We want the strain along [001] under uniaxial stress at which the median optical transition energy of Ba2TaBiO6 (C2/m) reaches 6.296 eV, within 0.006 eV, and we find it with PBEsol calculations in VASP. The runs are limited to -0.75, 0, +0.75 and +1.5 %, and nothing in between.

We begin with 0 %, which gives 6.313 eV. We're above the target, but with a single run we can't tell which direction helps. So we run at +1.5 % and get 6.250 eV. We take a linear estimate through the last two runs: about +0.40 %. The nearest available setting, +0.75 %, gives 6.283 eV. We end up stuck between 0 % and +0.75 %. They are neighbours, and 6.296 eV lies between their results, yet neither is within the tolerance. +0.75 % comes closest with 6.283 eV. A straight line between the two puts the target at roughly +0.42 %.